In search of the right pressure: the lattice parameter c of Ga2Fe3Co3C (P4mm)

My question here is simple: what pressure brings the lattice parameter c of Ga2Fe3Co3C (P4mm) to 7.152 Å, give or take 0.005 Å? To find out, I ran PET-OMat-S calculations in UPET 0.3.1. The settings available to me were limited to 0, 1.5, 3, 4.5 and 6 GPa.

The first calculation, at 0 GPa, comes out at 7.174 Å. So far the value was too high. It is well established that pressure usually shortens the lattice parameters, so the next setting to try was 3 GPa, and it gave 7.126 Å.

Fitting a straight line to the last two runs points to about 1.4 GPa. The nearest setting, 1.5 GPa, gives 7.150 Å. That is close enough to the target of 7.152 Å, so the search ends after three runs.